The aim here is to find the pressure at which the lattice parameter c of InTe (I4/mcm) reaches 7.116 Å, within 0.010 Å. Calculations with SevenNet-l3i5 in SevenNet provide the answer. Runs are available at 0, 2, 4, 6 and 8 GPa and at no other settings.

A first calculation at 4 GPa yields 7.095 Å. It is known that pressure usually shortens the lattice parameters. Since the value found so far is too low, the search shifts accordingly to 0 GPa, where the result is 7.213 Å. The target lies between the results at 0 GPa and 4 GPa, so the next run is made at 2 GPa, which falls between the two. It gives 7.143 Å. In the end no setting hits the mark. The neighbouring settings 2 GPa and 4 GPa give results that bracket the target of 7.116 Å, yet neither falls within the tolerance. The closer of the two is 4 GPa, at 7.095 Å, and a straight line between the two results would reach the target at roughly 3.1 GPa.